The search concerns TiO2 (P4_2/mnm): which strain along [001] under uniaxial stress gives a minimum direct gap of 1.77 eV, within 0.01 eV? It is carried out with PBE in VASP. No settings other than -2, -1, 0, +1 and +2 % are available for runs.

The search begins at 0 %, which gives 1.82 eV. This lies above the target. For a second point, the run at -1 % gives 1.85 eV.

A linear estimate from the last two runs puts the target near +1.7 %. The closest setting available is +2 %, which gives 1.77 eV. The target is reached within the tolerance, and the search is stopped.